Target for this series: a strain normal to the plane of −3.11 % for Ti3Al8Mo (Imm2), within 0.30 %, by adjusting the biaxial strain in the (001) plane. Calculations are done with MACE-MPA-0 in MACE. It should be recorded that runs were possible at -3, -1.5, +1.5 and +3 % and at no other settings.

The first run, at −1.5 %, gave 1.45 %. It is known that a crystal that is stretched in a plane usually gets thinner across it. As the present value is too high, the search moved to +3 %, which gave −3.13 %.

This result falls within the accepted tolerance around the target of −3.11 %. No further setting was tested. For a result of exactly −3.11 %, interpolation between the runs indicates about +2.98 %.